At which pressure does the mean nearest-neighbour distance of Ga2O3 (R-3c) come to 1.9701 Å, within 0.0009 Å? Calculations with revPBE in GPAW are used to answer this. Only the following settings can be computed: 0, 1.5, 3 and 6 GPa.

Starting at 0 GPa, the result is 1.9884 Å. The last result is too high. Given that pressure usually brings the atoms closer together, the search moves to 1.5 GPa. This setting yields 1.9835 Å. From a straight line through the two latest points, the target lies at about 5.6 GPa. At 6 GPa, the nearest setting, the result is 1.9701 Å. This meets the target within the tolerance. The search ends after three runs.